For MoS2 (single layer), the task is to tune the biaxial strain in its plane until the ionisation energy is 6.04 eV, within 0.01 eV. Each setting is calculated with LAK in VASP. Only the settings 0, +1, +2 and +4 % are available for runs.

Our first calculation was done at 0 %. It gives 6.10 eV. The first run already used the setting at the end of the range, and its value came out too high. Only settings on one side remain, so the next run used +2 %, which gave 5.98 eV. Taking a straight line through the last two runs, we expect the target near +1.0 %. The run at +1 %, the nearest setting available, gives 6.04 eV. The value is within the tolerance, and we stopped the search at this point, after three runs in total.